This section seeks the biaxial strain in the (010) plane that brings the band gap of Ge2N2O (Cmc2_1) to 2.786 eV within 0.020 eV, using a series of PBE calculations in GPAW 26.7.0. The set of settings at which calculations were possible is limited to -3, -2, -1 and 0 %.

The search begins at 0 %, where the value obtained is 2.485 eV. A value that is too low at an extreme setting leaves only one direction open. Accordingly, -2 % was examined next, and it gave 2.711 eV. A straight line through the preceding two runs meets the target at approximately -2.7 %. Since -3 % is the nearest setting available, the calculation is made there, giving 2.797 eV. The target is thus reached within the tolerance, and the search ends here.